Using PBE in VASP, we search 11 crystals that contain niobium for one with a mean nearest-neighbour distance of 2.790 Å, allowing a deviation of 0.030 Å. Candidates are calculated one at a time.

Before the search begins, the mean atomic mass is known for every candidate. The table lists these values.

```
candidate	mean atomic mass (u)
TaNbNi6 (Pmm2)	78.3
K2NbSbO6 (P4/mmm)	38.9
TaNbB4 (Immm)	52.8
Nb2W3Mo (P3m1)	138.9
Nb6AsP5 (C2)	65.6
NbV2BC2 (P3m1)	38.3
TiNbWN3 (Imm2)	61.1
BaSrTiNbO6 (Pmmm)	46.2
TiNbN2 (P3m1)	42.2
Li2NbAsO6 (R-3)	27.8
Ta3Nb (Fm-3m)	158.9
```

We can narrow the search with a trend seen in earlier results for crystals that contain niobium: those with a higher mean atomic mass mostly also have a larger mean nearest-neighbour distance.

For Ta3Nb, the first candidate, the calculated mean nearest-neighbour distance is 2.872 Å.

That is too high. Moving to a lower mean atomic mass, we take Nb2W3Mo, whose mean atomic mass is 138.9 u. Its result is 2.779 Å.

After two runs, we have found a match: Nb2W3Mo, with 2.779 Å.